The question considered here is at which shear strain between [001] and [100] the mean nearest-neighbour distance of TaW2Mo2 (Fmm2) reaches 2.7244 Å, to within 0.0010 Å. It is answered by calculations with PBE in VASP 6.6.1. Only the settings 0, +0.75, +1.5 and +2.25 % are accessible to calculation.

At 0 %, the starting point, the result is 2.7401 Å. The next run uses +0.75 % and gives 2.7325 Å. It was chosen because the first run, at a setting at one end of the range, had given a value that was too high, which left only settings on one side. On a linear estimate from the preceding two runs, the target should be met near +1.55 %. The next run is at +1.5 %, the nearest setting available, and gives 2.7250 Å. It agrees with the target of 2.7244 Å within the tolerance, which concludes the search.

The following table gives all runs in the order in which they were made.

```
strain (%)  mean nearest-neighbour distance (Å)
0                                        2.7401
0.75                                     2.7325
1.5                                      2.7250
```